### Selecting among crystals that contain tin by their mean nearest-neighbour distances

Among 11 crystals that contain tin, I look for a mean nearest-neighbour distance of 2.53 Å within 0.02 Å. Each candidate is calculated in turn with PBEsol in VASP 6.6.1. The mean atomic mass is already known for every candidate and is listed below.

```
candidate	mean atomic mass (u)
Sr2CdHg4Sn (R-3m)	151
Sr2SnS4 (Ama2)	60
GeSnCO (R3m)	55
CrCoSn2 (P2/m)	87
Hg2SnSe4 (I-4)	119
SrTiSnPbO6 (Pmmm)	56
Sn2Se3S (R-3m)	84
CdAg2SnS4 (Pmn2_1)	72
Cu5AuSn2 (Amm2)	94
Si2Ge3Sn3 (Pmm2)	79
ZnBeSn2As4 (I-42m)	76
```

Earlier results for crystals that contain tin show that those with a higher mean atomic mass mostly have a larger mean nearest-neighbour distance. I use this trend to guide the choice of the next candidate. The first candidate is GeSnCO, for which I obtain 2.07 Å. The value lies below the target, so I select Cu5AuSn2, with a higher mean atomic mass of 94 u. I find 2.63 Å. From a linear estimate based on the last two results, I expect the target near a mean atomic mass of 87 u. The nearest remaining candidate is CrCoSn2, at 87 u, which yields 2.62 Å. Too high. A crystal with a lower mean atomic mass comes next, namely Si2Ge3Sn3 at 79 u, which gives 2.54 Å. The value agrees with 2.53 Å within the tolerance, so this crystal is the answer to the search.